Search over 12 crystals that contain gallium. Target Young's modulus: 52.00 GPa within 6.00 GPa. Each candidate is a separate PET-OMAD-S calculation in UPET.

For each candidate, the formation energy is already known from earlier calculations. The values are:

| candidate | formation energy (eV/atom) |
|---|---|
| Ga7Sb3As3P (P1) | −0.22 |
| Ga3InN4 (P-43m) | −0.42 |
| GaCuSeS (Cc) | −0.53 |
| Ga2IrRu (Heusler) | −0.42 |
| Ga6AsP5 (C222) | −0.38 |
| AlGa2InSbAs3 (Pmm2) | −0.24 |
| ScAlGa (Imma) | −0.54 |
| Ga3In5N8 (P-4) | −0.21 |
| Al3Ga2Sb4As (Imm2) | −0.15 |
| Al2Ga3InP6 (P3m1) | −0.40 |
| AlGa2In3As6 (P31m) | −0.25 |
| Ga13Ge2 (R-3m) | 0.08 |

Known trend for crystals that contain gallium: as formation energy rises, Young's modulus mostly falls. The choice of candidates follows this.

First: AlGa2In3As6. Result: 75.57 GPa. The result is above the target. Ga3In5N8 has a higher formation energy (−0.21 eV/atom) and is tried next. It gives 165.90 GPa. Ga3In5N8 went the wrong way. So the formation energy alone does not decide the result. The search continues. To bring the value down, the search moves to a higher formation energy and takes Ga13Ge2 (0.08 eV/atom), which gives 48.02 GPa. This is the crystal that was looked for. The search ends here.